Finding the strain along [001] under uniaxial stress that gives PbSe (rock salt) a desired volume per atom

The question addressed here is at which strain along [001] under uniaxial stress the volume per atom of PbSe (rock salt) reaches 29.6 Å³, within 0.1 Å³, and it is answered by WC calculations in SIESTA 5.4.2. Calculations are available only at 0, +1.5, +3 and +4.5 %, so the answer can be given only in terms of these settings.

The search begins at 0 %, where the calculation yields 28.9 Å³.

The present value is too low. Given that stretching a crystal usually gives it more volume, the appropriate step is towards +3 %, and the run at that setting returned 29.6 Å³. This lies within the tolerance of the target, and the search therefore ends here.